# Density of SrTiO3 (P6_3/mmc) as a function of biaxial strain in the (0001) plane

Sought: the biaxial strain in the (0001) plane that gives SrTiO3 (P6_3/mmc) a density of 4.74 g/cm³, within 0.01 g/cm³. All runs were made with r2SCAN+D3(BJ) in the unnamed plane-wave code. No settings other than 0, +1.2, +2.4 and +3.6 % were considered in the calculations.

The value obtained in the first run, at 0 %, is 4.99 g/cm³. The next run used +1.2 %, which gave 4.91 g/cm³. This setting was chosen on the side indicated by physics, since stretching a crystal usually lowers its density and the preceding value was too high.

By a linear estimate from the last two runs, the target lies at about +3.7 %. The run is made at the nearest available setting, +3.6 %, and gives 4.74 g/cm³. This value lies within the tolerance, so the search was concluded after three runs.